Using PET-OMat-S in UPET, I searched for the biaxial strain in the (0001) plane that brings the strain normal to the plane of MnWF6 (R-3) to 1.02 %, within 0.09 %. Runs can be done at -1.6, -0.8, +0.8 and +1.6 % and at no other setting.

My first run was at −0.8 %. It gave 0.53 %. The current value is too low. A crystal that is stretched in a plane usually gets thinner across it, so I chose −1.6 % as the next setting. It gave 1.02 %. Since this lies within the tolerance, no further runs were needed. The search took two runs in total.